One candidate at a time, r2SCAN calculations in VASP give the minimum direct gap of 9 crystals that contain nitrogen, until one reaches 0.640 eV within 0.100 eV.

The candidates and their mean nearest-neighbour distances, as found in earlier calculations, are these:

| candidate | structure | mean nearest-neighbour distance (Å) |
|---|---|---|
| Sc2GaInN4 | Pm | 2.04 |
| Ca3SbN | Pm-3m | 2.63 |
| AlGaIn6N8 | P3m1 | 2.01 |
| Sc2Ga2InN5 | Immm | 2.17 |
| AlB3N4 | Amm2 | 1.60 |
| MgSc2N2F2 | F-43m | 2.05 |
| Y3Al3Ga2N8 | P3m1 | 1.98 |
| Al3Ga2InN6 | Cm | 1.91 |
| HfSi5N8 | I-4 | 1.75 |

Previous work on crystals that contain nitrogen shows that their mean nearest-neighbour distances and minimum direct gaps mostly move in opposite directions, which guides the selection.

1. For Al3Ga2InN6, calculated first, the result is 2.474 eV.
2. This is too high, so a crystal with a larger mean nearest-neighbour distance is next: Sc2Ga2InN5, with 2.17 Å. It gives 2.024 eV.
3. Since the value exceeds the target, Ca3SbN follows, with a larger mean nearest-neighbour distance of 2.63 Å. It yields 0.723 eV.

The search stops here, since this crystal meets the requirement. It took three runs.